### The surface energy of films that contain indium: finding a suitable crystal

In this exercise, the surface energy of 16 films that contain indium is calculated candidate by candidate with CHGNet 0.3.0 in the chgnet package, until one is found at 1.191 J/m² within 0.040 J/m².

For each candidate, the mean nearest-neighbour distance has already been calculated. The table gives these values.

| candidate | crystal structure | film | mean nearest-neighbour distance (Å) |
|---|---|---|---|
| CuInS2(110) | I-42d | 7.9 Å | 2.3100 |
| AlIn2P3(10-10) | P-3m1 | 6.5 Å | 2.4829 |
| InCuO2(11-20) | R-3m | 8.4 Å | 1.9075 |
| In3AsP2(100) | Imm2 | 4.2 Å | 2.4999 |
| InN(10-10) | wurtzite | 12.2 Å | 2.1481 |
| InAlN2(11-20) | R3m | 9.9 Å | 1.9364 |
| NaInO2(10-10) | R-3m | 4.7 Å | 2.1318 |
| AlGaIn2N4(11-20) | P3m1 | 5.1 Å | 1.9355 |
| GaIn2Sb2N(100) | I-4m2 | 8.2 Å | 2.4113 |
| InCuSe2(110) | I-42d | 6.2 Å | 2.4285 |
| GaInP2(100) | Pmn2_1 | 8.0 Å | 2.3871 |
| Ga2In3As5(100) | I-4m2 | 6.4 Å | 2.5491 |
| MnInNi2(110) | Heusler | 6.3 Å | 2.5314 |
| Al2In2P3N(11-20) | P3m1 | 9.6 Å | 2.2889 |
| LuInAu2(110) | Heusler | 7.4 Å | 2.9197 |
| Sc4AlInN6(010) | C2/m | 14.0 Å | 2.1282 |

Since earlier results for films that contain indium show that a larger mean nearest-neighbour distance mostly accompanies a lower surface energy, we let the mean nearest-neighbour distance guide the choice.

The search starts at Sc4AlInN6(010), whose calculated surface energy is 1.253 J/m². This is too high, so a crystal with a larger mean nearest-neighbour distance is taken next: InN(10-10), with a mean nearest-neighbour distance of 2.1481 Å. It gives 0.649 J/m². The value lies below the target, which points to a crystal with a smaller mean nearest-neighbour distance. For NaInO2(10-10), with 2.1318 Å, the result is 1.194 J/m². This crystal is therefore the one sought, and the search ends here.